# Tuning LiGaO2 (P4/mmm) to a set volume per atom through the strain along [001] under uniaxial stress

The volume per atom of LiGaO2 (P4/mmm) depends on the strain along [001] under uniaxial stress. Which strain along [001] under uniaxial stress gives 8.134 Å³, within 0.007 Å³? LDA calculations in VASP are used to find out. Runs are available only at -1.6, -0.8, 0, +0.8 and +1.6 %.

The first run is at 0 %. It gives 8.066 Å³.

The value so far is too low. Since stretching a crystal usually gives it more volume, the next setting is +1.6 %. It gives 8.136 Å³.

That is close enough to 8.134 Å³. Search done after two runs.